Our task is to find, among 12 crystals that contain gallium, a crystal whose elastic constant C11 is 270 GPa, within 7 GPa. Each candidate is calculated in turn with SevenNet-0, using SevenNet. Earlier calculations give the following values of formation energy for the candidates.

```
candidate,formation energy (eV/atom)
Al2Ga4As3P3 (P-4m2),-0.456
AlGa2InS6 (R3),-0.596
YAl4GaN6 (P3m1),-1.169
Ga2InP3 (I-4m2),-0.340
EuAlGa3 (I4mm),-0.433
Ti4Ga2CN (P-3m1),-1.053
AlGaCu2Se4 (P-3m1),-0.353
V4GaTe8 (F-43m),-0.354
Y2GaInO6 (P-6m2),-2.664
Hf2GaC (P6_3/mmc),-0.786
LuGa2Ni2C (I4/mmm),-0.194
ScGaInAs3 (P3m1),-0.499
```

A useful guide comes from earlier results for crystals that contain gallium. Those with a higher formation energy mostly have a lower elastic constant C11, so we pick candidates with this in mind.

1. The first candidate is Al2Ga4As3P3, and its elastic constant C11 comes out as 117 GPa.
2. The value lies below the target. Moving to a lower formation energy, we calculate YAl4GaN6, whose formation energy is −1.169 eV/atom, and get 273 GPa.

That is close enough to the target of 270 GPa, so this crystal is our answer.